This search looks for the strain along [001] under uniaxial stress giving SnSiO4 (C2) a volume per atom of 18.450 Å³, with a tolerance of 0.020 Å³. Each run is a PBE calculation in Quantum ESPRESSO 7.5. Runs can only be done at -3, -2, -1 and 0 %. Nothing in between is available.

We begin at 0 %, which gives 18.729 Å³. -1 % was chosen next because stretching a crystal usually gives it more volume and the last value was too high. It comes out at 18.584 Å³. The last two runs, joined by a straight line, point to roughly -1.9 %. Running at -2 %, the nearest available, gives 18.440 Å³. With 18.440 Å³ at -2 %, the target of 18.450 Å³ is met, and the search ends after three runs.